At which pressure does the lattice thermal conductivity at 300 K of BAs (zinc blende) reach 1215.80 W/(m K), within 2.00 W/(m K)? This is answered by calculations with PBEsol in Quantum ESPRESSO 7.5. Runs can be carried out at 0, 2.5, 5, 7.5 and 10 GPa, and at no other setting.

The search starts at 0 GPa. The result there is 1182.37 W/(m K). Since the first run sat at the end of the available range and fell short of the target, the remaining candidates all lie on one side. 2.5 GPa is taken next and yields 1204.07 W/(m K). The last two results, joined by a straight line, meet the target at about 3.9 GPa. At 5 GPa, the available setting closest to this, the result is 1215.37 W/(m K). The result lies within the tolerance of the target value, and the search stops after three runs.